# Worked exercise: setting the maximum zone-centre phonon frequency without LO shift of ZnHgTeS (P3m1) through the pressure

Using PBEsol in VASP 6.6.1, we searched for the pressure at which the maximum zone-centre phonon frequency without LO shift of ZnHgTeS (P3m1) equalled 292 cm⁻¹ within 1 cm⁻¹. The available settings were 0, 1.5, 3, 4.5 and 6 GPa, and no calculations were made between or beyond them.

A first run was made at 0 GPa. It gave 259 cm⁻¹. With the first run at the end of the available range and its result too low, every remaining candidate lay on one side. We took 3 GPa next and obtained 279 cm⁻¹. According to a straight line through the two latest points, the target lay near 5.0 GPa. A run at 4.5 GPa, as close to this as possible, gave 288 cm⁻¹. The direction was right, though the step was too small. A run at 6 GPa, further along, gave 295 cm⁻¹. The runs for 4.5 GPa and 6 GPa, neighbours among the available settings, lay on either side of 292 cm⁻¹. Both were outside the tolerance, so no setting was found. The nearer result was 295 cm⁻¹ for 6 GPa. Along a straight line between the two results, the target would have been reached at about 5.4 GPa.